At which strain along [001] under uniaxial stress does the band gap of PbS (rock salt) come to 0.16 eV, within 0.01 eV? Calculations with PBEsol in ABINIT are used to answer this. Results can be obtained for -1.5, -0.75, 0, +0.75 and +1.5 %, and for no setting in between or beyond.

The first run, at 0 %, gives 0.21 eV. This is above the target, and one run does not show which direction lowers it, so a second run is made at −0.75 %. It gives 0.18 eV. Fitting a straight line to the last two results puts the target near −1.25 %. The run is made at −1.5 %, the nearest available setting, giving 0.15 eV. The value falls inside the tolerance, which ends the search.